Locating the number of layers at which MoSe2 (P6_3/mmc) attains a target band gap

Objective: the number of layers at which MoSe2 (P6_3/mmc) has a band gap of 1.12 eV, to within 0.04 eV. Method: LDA as implemented in CP2K 2026.2. Calculations are available only at the following settings: 1, 2, 3 and 4 layers.

The first run, at 1 layer, gives 1.63 eV. With the first result, obtained at the end of the range, exceeding the target, the remaining candidates all lie on one side. 3 layers follows and yields 0.94 eV.

The target lies between the results at 1 layer and 3 layers. The intermediate setting 2 layers gives 1.12 eV. Result: 2 layers, giving 1.12 eV (target 1.12 eV). Total: three runs.